# Setting the volume per atom of YNi2B2C (I4/mmm) through the pressure

This workflow searches for the pressure that brings the volume per atom of YNi2B2C (I4/mmm) to 10.629 Å³ (tolerance 0.030 Å³). Each run is a PBE calculation in Quantum ESPRESSO. Only the settings 0, 3, 6 and 9 GPa are available for runs in this workflow.

We start at 3 GPa, which gives 10.726 Å³. Because pressure lowers the volume per atom and the current value is too high, the workflow selects 9 GPa as the next setting. It returns 10.422 Å³. Drawing a straight line through the two most recent points suggests about 4.9 GPa. The closest setting that can be used is 6 GPa, yielding 10.569 Å³. Neither 3 GPa nor 6 GPa gives a result within the tolerance, although the target of 10.629 Å³ lies between their values and no setting exists between them. The best available is 6 GPa with 10.569 Å³. By straight-line interpolation, the target would be reached at about 4.9 GPa.